Calculations with r2SCAN in the unnamed code, made for one candidate at a time, are to find which of 11 crystals that contain gold has a maximum zone-centre phonon frequency without LO shift of 328.5 cm⁻¹, within 9.0 cm⁻¹.

Below, each candidate is listed with its mean atomic mass, which is already known.

| candidate | structure | mean atomic mass (u) |
|---|---|---|
| LiAu | CsCl type | 101.95 |
| Au3Pt2 | R-3m | 196.21 |
| In2Au | antifluorite | 142.20 |
| Nb2Au3 | I4/mmm | 155.34 |
| CdAu2PbTeS3 | Cm | 117.17 |
| YAuO2 | P6_3/mmc | 79.47 |
| NbAu2 | P6/mmm | 162.28 |
| InAuPdSb | P3m1 | 134.99 |
| Al3AuAs2Se2 | P-4m2 | 73.21 |
| Cu3Au | Cu3Au type | 96.90 |
| Ni5AuSn6 | R-3 | 100.22 |

Previous results for crystals that contain gold show mean atomic mass and maximum zone-centre phonon frequency without LO shift mostly moving in opposite directions, those with a higher mean atomic mass having a lower maximum zone-centre phonon frequency without LO shift. This guides the selection.

The search starts with CdAu2PbTeS3, which gives 269.1 cm⁻¹.

This is too low, so a crystal with a lower mean atomic mass comes next: LiAu, with a mean atomic mass of 101.95 u. It gives 330.2 cm⁻¹.

The value matches 328.5 cm⁻¹ within the tolerance, so this is the crystal sought.